The task is to find one of 9 crystals that contain gallium whose bulk modulus is 65 GPa, within 1 GPa. The bulk modulus is obtained from calculations with PBE+D3 in SIESTA, made for a single candidate at a time. For each of the candidates, the volume per atom has been determined in previous calculations. The values are as follows.

\begin{tabular}{lrr}
\hline
candidate & structure & volume per atom (Å³) \\
\hline
LiGaTe2 & I-42d & 29.975 \\
Ga3SbP2 & I-4m2 & 23.549 \\
AlGaSbP & P3m1 & 25.035 \\
AlGa2InSb4 & P3m1 & 31.291 \\
AlGa2InO6 & R3 & 10.379 \\
Al3GaSb4 & P-43m & 29.835 \\
GaSb & zinc blende & 29.844 \\
Ga4AsP3 & P-43m & 21.500 \\
Ga4As3P & P-43m & 22.880 \\
\hline
\end{tabular}

Earlier results for crystals that contain gallium show that those with a larger volume per atom mostly have a lower bulk modulus. This guides the choice among the candidates. The search starts with AlGa2InSb4, and the result is 47 GPa. Being too low, this points towards a smaller volume per atom. The candidate Al3GaSb4, with a volume per atom of 29.835 Å³, gives 53 GPa. A linear estimate through the last two points gives a volume per atom of about 26.923 Å³ for the target. The remaining candidate closest to this is AlGaSbP, with 25.035 Å³, and the calculation gives 63 GPa. Joining the last two results by a straight line suggests a volume per atom of about 24.075 Å³ for the target. Among the crystals not yet calculated, Ga3SbP2, with 23.549 Å³, lies nearest, and its result is 64 GPa. The value lies within the tolerance, so this is the crystal the search was meant to find.